For AuSbS2 (C2/m), the mean nearest-neighbour distance depends on the pressure. Using PBE in VASP, we search for the pressure that gives 2.6298 Å, within 0.0006 Å. Consider only 0, 1, 2 and 4 GPa, since runs at any other setting are not possible here.

The first run, at 2 GPa, gives 2.6193 Å. The current result is too low. It is known that pressure usually brings the atoms closer together. The search therefore moves to 1 GPa, which gives 2.6235 Å.

A straight line through the last two runs reaches the target at about -0.5 GPa. The nearest available setting is 0 GPa, which gives 2.6296 Å. The result is within the tolerance of the target value, so no further run is needed. The search took three runs.